**Screening crystals that contain indium for a chosen Young's modulus**

The problem is to find which of 11 crystals that contain indium has a Young's modulus of 60.89 GPa, within 10.00 GPa. The Young's modulus is calculated with r2SCAN+D3(BJ) in the unnamed plane-wave code, for one candidate at a time.

Earlier calculations provide the formation energy for every candidate. These values are collected below.

```
candidate           formation energy (eV/atom)
Al3Ga2InP6 (P31m)                       -0.586
In2AsP (R3m)                            -0.359
YInO3 (R32)                             -2.847
Al3Ga2InN6 (P31m)                       -1.056
Al3Ga2InAs6 (P31m)                      -0.499
In4AsP3 (Cm)                            -0.363
In6Sb2As3P (P31m)                       -0.292
Sc2AlInN4 (Cm)                          -1.404
InGeTe3 (P-31m)                         -0.268
In2TeSe (R3m)                           -0.540
ScInN2 (R-3m)                           -1.108
```

The choice is guided by a tendency seen in earlier results for crystals that contain indium: a higher formation energy mostly goes with a lower Young's modulus.

The first candidate is In2AsP. Its Young's modulus comes out as 81.60 GPa.

As the result is too high, we proceed to InGeTe3, whose formation energy of -0.268 eV/atom is higher. The calculation gives 37.88 GPa.

This is too low, so a crystal with a lower formation energy is taken next: In6Sb2As3P, with a formation energy of -0.292 eV/atom. It gives 64.93 GPa.

The value is within the tolerance of the target, and this crystal is the one sought.